## Search over biaxial strain in the (0001) plane for a target density in AlB2N3 (P6_3mc)

We run VASP with LDA at several values of the biaxial strain in the (0001) plane until the density of AlB2N3 (P6_3mc) lies within 0.01 g/cm³ of 3.43 g/cm³. Runs are possible only at -0.5, 0, +0.5 and +1 %, and the search therefore stays within this set.

At 0 %, the first calculation yields 3.46 g/cm³.

So far the value is too high. We know that stretching a crystal usually lowers its density. The next run therefore uses +0.5 % and returns 3.43 g/cm³. With this result inside the tolerance around the target of 3.43 g/cm³, the search concludes after two runs.